This search goes through 11 films that contain zinc, calculating the ionisation energy of each in turn with PBE in GPAW with local orbitals, until one reaches 5.2 eV within 0.1 eV. Listed below is the band gap for each candidate, taken from earlier calculations.

```
candidate        crystal structure    film  band gap (eV)
CaZn2Sb2(10-11)              P-3m1   6.9 Å            0.6
MgZnO2(10-10)                 R-3m   5.3 Å            1.0
ZnSnSb2(110)                 I-42d   4.5 Å            0.6
ZnGeAsP(11-20)                 R3m   8.0 Å            0.3
MgZnF4(100)                   Cmmm  16.8 Å            4.1
ZnTe(110)              zinc blende  13.1 Å            1.6
Na2ZnGeO4(010)                C2/m   7.6 Å            1.2
ZnSnO3(100)                   C2/m  10.4 Å            1.5
ZnCdTe2(11-20)                P3m1   4.5 Å            2.6
Zn4Te2SeS(010)                  Cm   6.3 Å            2.0
ZnSnBi2(11-20)                 R3m   4.7 Å            0.4
```

Guiding the choice is a trend from earlier results for films that contain zinc: those with a larger band gap mostly have a higher ionisation energy.

First up: ZnCdTe2(11-20), with an ionisation energy of 5.5 eV. Too high. Turning to a smaller band gap, the next candidate is Zn4Te2SeS(010) (2.0 eV), which gives 5.5 eV. That is too high, so a crystal with a smaller band gap is next: ZnTe(110), whose band gap is 1.6 eV. It gives 5.2 eV. The search ends here, after three runs: this crystal meets the target, 5.2 eV.